A crystal with a target band gap from a set of crystals of space group Cm

One candidate at a time, LDA calculations in CP2K 2026.2 give the band gap of 10 crystals of space group Cm, until one reaches 0.46 eV within 0.10 eV. All structures had been relaxed with PBE before these calculations.

Known values of the mean atomic mass for the candidates:

\begin{tabular}{lr}
\hline
candidate & mean atomic mass (u) \\
\hline
Al3Ga5N8 & 34 \\
AlGaO3 & 29 \\
Al3In5N8 & 48 \\
Si7Ge3 & 41 \\
Cs4Sb3P3 & 99 \\
LaY5O9 & 48 \\
AlGa5P2N4 & 41 \\
Al5GaN6 & 24 \\
Si7Ge8Sn & 56 \\
ZnNiSeS & 59 \\
\hline
\end{tabular}

Among crystals of space group Cm, a higher mean atomic mass has mostly gone with a smaller band gap in earlier results. The search uses this as a guide.

1. We start with Cs4Sb3P3, which gives 0.35 eV.
2. To raise the result, Si7Ge8Sn is chosen for its lower mean atomic mass of 56 u. It gives 0.38 eV.

The result is within tolerance, and the search ends with this crystal after two runs.